The aim is to find the pressure at which the density of YZn (CsCl type) reaches 5.869 g/cm³, to within 0.009 g/cm³. Calculations with PBEsol in VASP are used for this. Calculations are restricted to 0, 0.5, 1 and 2 GPa, with no values in between.

A first run at 2 GPa yields 6.048 g/cm³.

With the result too high and given that pressure raises the density, the search moves to 1 GPa: 5.964 g/cm³.

By a linear estimate the target lies at about −0.13 GPa. The nearest setting is 0 GPa, and it returns 5.875 g/cm³.

The result is close enough to the target, and no further runs are needed.